Suppose a maximum atomic spin moment of 2.4 μB is required, within 0.1 μB. Which of 8 crystals that contain bismuth provides it? We calculate candidates one at a time, using FLEUR with PW91. Before these calculations, all structures were relaxed with a different method, PBEsol.

For each candidate, the density of states near the Fermi level from earlier calculations is listed here.

| candidate | structure | DOS within 0.2 eV of the Fermi level (states/eV per atom) |
|---|---|---|
| SrMnPbBi | I4/mmm | 0.88 |
| SrFePbBi | I4/mmm | 1.04 |
| MgMnBi | half-Heusler | 0.88 |
| Zr2FeBiTe2 | P-4m2 | 0.77 |
| BiFeO3 | cubic perovskite | 0.54 |
| TiFe2BiO6 | R3 | 0.73 |
| SmBi | rock salt | 5.86 |
| BiFeO3 | R3m | 0.57 |

For crystals that contain bismuth, a higher density of states near the Fermi level mostly goes with a larger maximum atomic spin moment, as earlier results show. We use this to choose. The first candidate is SrMnPbBi, whose maximum atomic spin moment comes out as 3.8 μB. Too high, then. Next is BiFeO3 (cubic perovskite), whose density of states near the Fermi level of 0.54 states/eV per atom is lower, and it yields 2.4 μB. Here we have found the crystal in question, and no further run is needed.